## Which of the crystals of three elements has the wanted mean nearest-neighbour distance?

Using PBEsol in VASP 6.6.1, we calculate the mean nearest-neighbour distance of 10 crystals of three elements one at a time until one reaches 1.98 Å, within 0.03 Å. The table lists the mean atomic mass of each candidate, which we already know.

| candidate | mean atomic mass (u) |
|---|---|
| MnCr2O4 (C2/m) | 32 |
| ScInN2 (Pmmn) | 47 |
| Si3Ge2C (I-4m2) | 40 |
| Pd5PtSn8 (P2/m) | 120 |
| NdGaO3 (Pnma) | 52 |
| HfSnSe (P4/nmm) | 125 |
| VWGe (I4mm) | 102 |
| CoNi2Cu (P2/m) | 60 |
| CaCuO2 (Cmcm) | 34 |
| Hg5SeS4 (R3m) | 121 |

The choice follows a trend seen in earlier results for crystals of three elements. Those with a higher mean atomic mass mostly have a larger mean nearest-neighbour distance. Our first choice, Pd5PtSn8, yields 2.70 Å. Too high. A lower mean atomic mass should help, so we try MnCr2O4 (32 u) and get 1.97 Å. This crystal meets the requirement, and we end the search.